The task is to find, among 13 crystals of four elements, one with a minimum direct gap of 2.448 eV ± 0.100 eV. The candidates are calculated one after another with r2SCAN+rVV10 in VASP 6.6.1. The crystal structures were relaxed beforehand with LDA.

Known mean atomic masses of the candidates:

```
candidate	structure	mean atomic mass (u)
Ba2ZrTiO6	P4/mmm	51.0
AlGa5AsP5	Cm	50.4
Ba4Zr3PbO12	Im-3m	61.1
La2Ag2Ge3O10	I4/mmm	51.3
TaInPb2O6	P4/mmm	80.6
Al2In2As3P	R3m	67.4
Cs2SnPbI6	P4/m	135.3
Li2TaSbO6	C2/m	41.3
Sc2AlBiO6	R3	42.2
Al3SbAsP	Imm2	51.4
Sc2AlGaO6	R3	28.3
Ga3SbAsP	Imm2	72.8
K2TaNbO6	P4/mmm	44.8
```

For crystals of four elements, earlier results suggest that a higher mean atomic mass usually comes with a smaller minimum direct gap, so the choice follows that trend.

1. We start with Al2In2As3P, which gives 1.355 eV.
2. The last value is too low. Choosing a lower mean atomic mass leads to K2TaNbO6, with a mean atomic mass of 44.8 u, which gives 2.439 eV.

With a result this close to 2.448 eV, this crystal is the one looked for, and the search is complete.